## The pressure at which Ti3NbSi2Ge2 (Pmmm) reaches a chosen mean nearest-neighbour distance

We look for the pressure that brings the mean nearest-neighbour distance of Ti3NbSi2Ge2 (Pmmm) to 2.590 Å, allowing a deviation of 0.003 Å. Each run uses r2SCAN in VASP 6.6.1. Only the settings 0, 4, 8 and 16 GPa are available for the runs, so the answer has to be one of these.

A first run is made at 8 GPa, and it gives 2.577 Å. It is known that pressure usually brings the atoms closer together. Since the value so far is too low, this points the search toward 0 GPa, and that setting gives 2.607 Å. A straight line through the last two runs reaches the target at about 4.5 GPa. The nearest available setting is 4 GPa, which gives 2.590 Å. This is within the tolerance of the target, so the search ends here.